Finding the strain along [100] under uniaxial stress that gives Sr2HfTiO6 (Pmm2) a chosen volume per atom

Let's find the strain along [100] under uniaxial stress at which the volume per atom of Sr2HfTiO6 (Pmm2) hits 13.45 Å³, within 0.01 Å³. We use MACE with MACE-MPA-0 for each run. Keep in mind that runs are possible only at 0, +0.75, +1.5 and +2.25 %, and at no other setting.

The first run is at +1.5 %, and it gives 13.50 Å³. Here the physics tells us where to go: stretching a crystal usually gives it more volume. Our value is too high, so we step to +0.75 % and get 13.45 Å³. That is within the tolerance, and the search stops after two runs.